**Which value of the pressure gives NbB2 (P6/mmm) the required lattice parameter c**

Here is a search problem. For NbB2 (P6/mmm), at which pressure does the lattice parameter c come to 3.299 Å within 0.002 Å? The runs use rSCAN in VASP 6.6.1. The available settings are limited to 0, 2.5, 5 and 10 GPa.

We start at 0 GPa. The result is 3.321 Å.

So far the result is too high. Here it helps that pressure usually shortens the lattice parameters. Following that, we move to 2.5 GPa, which gives 3.310 Å.

The last two runs define a straight line that meets the target at around 5.0 GPa. At 5 GPa, the closest setting, we get 3.300 Å.

The result falls within the tolerance, so the search is finished after three runs.